Finding the biaxial strain in the (0001) plane that gives TaMoSeS3 (P3m1) a chosen density

Our task is to find the biaxial strain in the (0001) plane at which TaMoSeS3 (P3m1) has a density of 6.424 g/cm³, within 0.010 g/cm³. Calculations with rev-vdW-DF2, run in VASP 6.6.1, will answer it. Only the settings -0.8, 0, +0.8 and +1.6 % are open to calculation, and no values in between can be tried.

The search opens with a run at 0 %, which gives 6.505 g/cm³.

So far the value is too high. Physics gives a clear hint here: stretching a crystal usually lowers its density. Following that hint, we move to +1.6 % and obtain 6.340 g/cm³.

Drawing a straight line through the last two results, we expect the target at roughly +0.79 %. We run at +0.8 %, the closest available setting, and obtain 6.423 g/cm³.

This result lies within the tolerance, which completes the search.